# Finding the biaxial strain in the (001) plane that gives HgCdSe2 (P-4m2) a chosen volume per atom

Our question is at what biaxial strain in the (001) plane the volume per atom of HgCdSe2 (P-4m2) reaches 29.192 Å³, allowing a tolerance of 0.010 Å³. To answer it, we run calculations with SevenNet-l3i5+D3(BJ) in SevenNet. Only -1, -0.5, 0, +0.5 and +1 % are available as settings for the runs, and any answer must be chosen from among them.

A first run at -1 % gives us 29.066 Å³.

Because the current value is too low, we need to push it the other way. Here a basic physical fact helps: stretching a crystal usually gives it more volume. Following it, we choose 0 % and obtain 29.198 Å³. The result lies within the tolerance, which means the search is finished. Reaching 29.192 Å³ took two runs.